**A target minimum direct gap among crystals that contain aluminium**

We have 12 crystals that contain aluminium and want the one whose minimum direct gap is 4.696 eV, give or take 0.200 eV. Using PBEsol in GPAW 26.7.0 with local orbitals, we compute the minimum direct gap candidate by candidate. The mean atomic mass is already known for every candidate, as listed below.

```
candidate          mean atomic mass (u)
Al3Sb2P (Imm2)                     59.2
Al2GaF9 (P4/mmm)                   24.6
CaHfAl2O6 (Imm2)                   36.9
AlNO4 (P2_1)                       17.5
Al6Sb5As (Cm)                      70.5
Al3Ga2InP6 (Cm)                    43.4
AlInP2 (Pmc2_1)                    50.9
AlGa2SbAs2 (Imm2)                  73.0
Al2InAsP2 (Imm2)                   50.9
AlGaIn2As4 (Pmm2)                  78.3
Al2InF9 (P4/mmm)                   28.3
Al2Ga5InAs8 (Cm)                   69.8
```

For crystals that contain aluminium, earlier results suggest a simple rule: a higher mean atomic mass mostly means a smaller minimum direct gap. We follow it here. We begin with Al3Sb2P, which gives 0.823 eV. Below the target, so we choose Al2GaF9, whose mean atomic mass of 24.6 u is lower, and obtain 6.100 eV. Going by a straight line through the last two points, a mean atomic mass of about 33.8 u should hit the target. The nearest candidate left is CaHfAl2O6 (36.9 u), giving 4.076 eV. The last two results, joined by a straight line, suggest a mean atomic mass of about 33.1 u. Nearest among the rest is Al2InF9 with 28.3 u, and it comes out at 4.785 eV. This is the crystal we were looking for, found after four runs.